## Crystals that contain sulfur with a given quasiparticle mass enhancement

Which of 12 crystals that contain sulfur has a quasiparticle mass enhancement of 1.72, within 0.03? The quasiparticle mass enhancement is calculated with PBEsol+DMFT in w2dynamics 1.1.5 on the bands of Quantum ESPRESSO 7.5, one candidate at a time. Before these calculations, all structures had been relaxed with r2SCAN. The DMFT results are for the paramagnetic state at 600 K. Earlier calculations provide the maximum instantaneous d-shell moment for all candidates, as shown here.

| candidate | structure | max. instantaneous moment of a d shell (μB) |
|---|---|---|
| Sr2Ni2S5O | Amm2 | 1.07 |
| Ba6Ni5S15 | R32 | 1.08 |
| V5S4 | I4/m | 1.86 |
| MoS2 | rutile | 1.80 |
| NbS | I4_1md | 1.71 |
| VS2 | rutile | 1.85 |
| V3GeS8 | Immm | 1.99 |
| Ba3CaRu2S9 | P-3m1 | 1.52 |
| VGe3S8 | Immm | 1.82 |
| ZnCuS2 | P3m1 | 0.33 |
| Ti5S4 | I4/m | 1.62 |
| VGeS4 | I4_1md | 1.84 |

The candidates are crystals that contain sulfur. Earlier results for crystals that contain sulfur indicate that a larger maximum instantaneous d-shell moment mostly comes with a larger quasiparticle mass enhancement, and this guides which candidate is tried.

1. A first calculation for Ba3CaRu2S9 yields 1.07.
2. The next candidate, V3GeS8, has a larger maximum instantaneous d-shell moment of 1.99 μB and gives 2.02.
3. The last two results, joined by a straight line, point to a maximum instantaneous d-shell moment of about 1.84 μB. Of the remaining crystals, VGeS4 (1.84 μB) is nearest, with 1.78.
4. Linear estimate: a maximum instantaneous d-shell moment of about 1.80 μB. The nearest remaining candidate, MoS2 (1.80 μB), gives 1.21.
5. The result falls short of the target. Next is VGe3S8, whose maximum instantaneous d-shell moment is larger at 1.82 μB, and it gives 1.70.

The search stops here, since this crystal meets the target. Total: five runs.